Calculations with SCAN in GPAW locate the biaxial strain in the (001) plane that brings the in-plane stress of GaAlN2 (P-4m2) to -2.52 GPa, within 0.60 GPa. The computed data cover only the settings -2, -1, +1 and +2 %.

A first calculation at -2 % yields -5.98 GPa. It is known that more stretching needs more tensile stress. As the value obtained so far is too low, +1 % is chosen next and yields 2.75 GPa.

A straight line through the last two runs reaches the target at about -0.8 %, and the nearest available setting, -1 %, gives -2.80 GPa. The target of -2.52 GPa is thus met within the tolerance.

The runs are tabulated below in order of execution.

| strain (%) | in-plane stress (GPa) |
|---|---|
| -2 | -5.98 |
| 1 | 2.75 |
| -1 | -2.80 |